This problem asks for the biaxial strain in the (001) plane that brings the volume per atom of Cu3Au (Cu3Au type) to 12.530 Å³, within 0.010 Å³. Each run is an LDA calculation in SIESTA 5.4.2. Runs are possible at 0, +1.2, +2.4 and +3.6 %, and at no intermediate or other setting.

At 0 %, the first calculation yields 12.379 Å³. With the value too low, the choice of the next setting follows from physics: stretching a crystal usually gives it more volume. The run at +1.2 % gives 12.456 Å³.

The straight line through the two most recent results meets the target at roughly +2.4 %. At +2.4 %, the nearest setting available, the result is 12.533 Å³. The result agrees with the target of 12.530 Å³ within the tolerance, so the search is complete after three runs.